Which of the crystals of three elements had the density we wanted

Among 13 crystals of three elements, we looked for a crystal whose density came to 6.07 g/cm³, to within 0.20 g/cm³, running PET-OMat-S in UPET for one candidate at a time.

We already had the mean atomic mass for each candidate, as the table below shows.

```
candidate                  mean atomic mass (u)
MnNiP (Pnma)                              48.20
LaTiGe2 (Cmcm)                            83.01
CdHg4S5 (Imm2)                           107.51
SrGeO3 (cubic perovskite)                 41.65
Sn3Te2Se (P-3m1)                         115.05
HgPdSi2 (Cmcm)                            90.80
PdTeSe (P3m1)                            104.33
LiCuH2 (I-42d)                            18.13
NaNiO2 (P2_1/c)                           28.42
InAlN2 (I-42d)                            42.45
TaNbW2 (Pm)                              160.38
NbW2Si6 (C2/m)                            69.90
ZrHfFe4 (F-43m)                           82.18
```

Among crystals of three elements, earlier results showed a higher mean atomic mass mostly going with a higher density, and that guided which candidate we picked.

We started with NbW2Si6, which gave 8.26 g/cm³. The value was too high. Next came SrGeO3, a crystal with a lower mean atomic mass (41.65 u), and it gave 6.02 g/cm³. That matched the target of 6.07 g/cm³, and the search ended after two runs.